Target: an elastic constant C33 of 309 GPa, within 3 GPa. Candidates: 10 crystals that contain barium. Method: PET-MAD-S 1.6 in UPET, one candidate per run. Values of volume per atom for each candidate, from earlier calculations, are listed below.

```
candidate           volume per atom (Å³)
Ba3NiO4 (I4/mmm)                  17.285
BaCaCl2F2 (R-3m)                  23.739
Ba2MgCl6 (P-3m1)                  28.979
BaCd2Sb2 (P-3m1)                  32.705
Ba4CdHgSn2 (R-3m)                 37.697
Ba2ZrSnO6 (P4/mmm)                14.493
BaPd2GeP (P4mm)                   20.338
Ba5Al9 (R-3m)                     27.752
BaAs (P-6m2)                      36.034
BaSrF4 (P4/mmm)                   17.955
```

Earlier results show that elastic constants C33 of crystals that contain barium mostly fall as their volumes per atom rise. The choice of candidates follows this.

The search starts with Ba3NiO4, which gives 115 GPa. Since the value is below the target, Ba2ZrSnO6 is chosen next for its smaller volume per atom of 14.493 Å³. It yields 311 GPa. With this result the target of 309 GPa is met. This is the crystal sought.